The biaxial strain in the (0001) plane is sought at which the strain normal to the plane of Zr2Hf3C2N3 (R3m) comes to −1.22 %, within 0.10 %. The strain normal to the plane is calculated with PET-OMAD-S in UPET. Runs can be made only at -1.6, -0.8, +0.8 and +1.6 %.

First result, at −0.8 %, is 0.63 %. The value is too high. Given that a crystal that is stretched in a plane usually gets thinner across it, the appropriate next setting is +0.8 %. The run with +0.8 % gives −0.63 %.

Estimate (straight line, last two runs): +1.55 %. Available setting closest to it: +1.6 %, with −1.26 %. The target is −1.22 %, and this result is within the tolerance. Total: three runs.